**A worked example: screening crystals that contain gallium by band gap**

Here we search among 14 crystals that contain gallium for a band gap of 1.534 eV. A result within 0.100 eV counts as a match. We calculate the candidates one after another with MS2 in GPAW. Before these calculations, the crystal structures had been relaxed with PBEsol. To guide the search, we can use the mean atomic mass, which is known for all candidates. Here it is:

```json
[
  {"candidate": "Ga2HgSe4 (I-4)", "mean atomic mass (u)": 94},
  {"candidate": "GaBP2 (R3m)", "mean atomic mass (u)": 36},
  {"candidate": "GaAs (Pa-3)", "mean atomic mass (u)": 72},
  {"candidate": "GaAl3As4 (P3m1)", "mean atomic mass (u)": 56},
  {"candidate": "AlGaIn2S6 (R3)", "mean atomic mass (u)": 52},
  {"candidate": "Ga2PbO4 (Ama2)", "mean atomic mass (u)": 59},
  {"candidate": "Ga5Sb3N2 (C2)", "mean atomic mass (u)": 74},
  {"candidate": "Ga2O3 (C2/m)", "mean atomic mass (u)": 37},
  {"candidate": "AlGa2InAs4 (Pm)", "mean atomic mass (u)": 73},
  {"candidate": "Ga2Cu2SeS3 (Pc)", "mean atomic mass (u)": 55},
  {"candidate": "AlGa2InO6 (R3)", "mean atomic mass (u)": 38},
  {"candidate": "Ga5InSb2AsP3 (Pm)", "mean atomic mass (u)": 73},
  {"candidate": "Ga3InAs4 (P-4m2)", "mean atomic mass (u)": 78},
  {"candidate": "GaPt2Re (Heusler)", "mean atomic mass (u)": 162}
]
```

Earlier calculations on crystals that contain gallium show a trend that guides our choice: crystals of this kind with a higher mean atomic mass mostly have a smaller band gap.

1. To begin, we calculate GaPt2Re and obtain a band gap of 0.000 eV.
2. Too low. So the next pick has a lower mean atomic mass. Ga2HgSe4, with 94 u, gives 1.363 eV.
3. If we draw a straight line through the last two results, it reaches the target at a mean atomic mass of roughly 85 u. The closest remaining candidate is Ga3InAs4 (78 u), which gives 0.559 eV.
4. The result for Ga3InAs4 does not follow the rule of thumb and moves away from the target. So we should not rely on the mean atomic mass alone. The search continues. Since the value is too low, a crystal with a lower mean atomic mass is chosen next. This is AlGaIn2S6, with 52 u, and it gives 1.487 eV.

Because this result is within the tolerance, this crystal is the one we were looking for.